### Finding a crystal with a set ionisation energy among single layers

We searched 11 single layers for one with an ionisation energy of 5.85 eV (within 0.10 eV). Candidates were calculated one after another with WC in Quantum ESPRESSO 7.5.

Each candidate's band gap had been calculated earlier. These values are given below.

| candidate | band gap (eV) |
|---|---|
| GaSe | 2.072 |
| Mo3Te2Se4 | 1.391 |
| Bi2Te3 | 0.948 |
| AlBN2 | 3.360 |
| InBr3 | 2.991 |
| BiAsTe2Se | 0.691 |
| GeSe | 0.889 |
| ZnCl2 | 4.605 |
| Al2SeS | 1.990 |
| PbO | 2.662 |
| AlN | 2.974 |

We used a trend from earlier results for single layers: those with a larger band gap mostly have a higher ionisation energy.

1. The search began with InBr3. Its ionisation energy was 7.27 eV.
2. The value was above the target. We moved to a smaller band gap and took Bi2Te3 (0.948 eV), which gave 5.43 eV.
3. From a linear estimate through the last two results, the target lay near a band gap of 1.414 eV. Of the candidates left, Mo3Te2Se4 came closest with 1.391 eV. It gave 5.14 eV.
4. The result of Mo3Te2Se4 moved away from the target despite its band gap, so the rule of thumb did not hold here. We continued. Since the result was too low, we chose GaSe, with a larger band gap (2.072 eV). Its result was 5.88 eV.

So this was the crystal in question, found after four runs.